The target is a density of 3.2 g/cm³, within 0.2 g/cm³. The candidates are 10 crystals of space group P6_3/mmc that contain chlorine. Each is calculated in turn with PBE in CP2K.

Below, each candidate appears with its known mean atomic mass.

```
candidate  mean atomic mass (u)
PbClF                     87.22
CsMgCl3                   52.71
CsCoCl3                   59.64
NaCl                      29.22
AgCl                      71.66
LiNbCl3                   41.24
CsCuCl3                   60.56
CsScCl3                   56.84
AuCl                     116.21
CsInCl3                   70.82
```

Earlier results for crystals of space group P6_3/mmc that contain chlorine show a pattern. Those with a higher mean atomic mass mostly have a higher density. This guides the choice.

NaCl is calculated first. Its density is 1.7 g/cm³. Too low. The next candidate needs a higher mean atomic mass. We take CsMgCl3, at 52.71 u. The result is 2.9 g/cm³. A straight line through the last two results puts the target at a mean atomic mass of about 58.58 u. Among those left, CsCoCl3 comes nearest, at 59.64 u. It gives 3.5 g/cm³. Draw a straight line through the last two points. It meets the target near a mean atomic mass of 56.18 u. CsScCl3 is closest, at 56.84 u, and yields 3.1 g/cm³. This crystal is the one we were looking for. The search ends.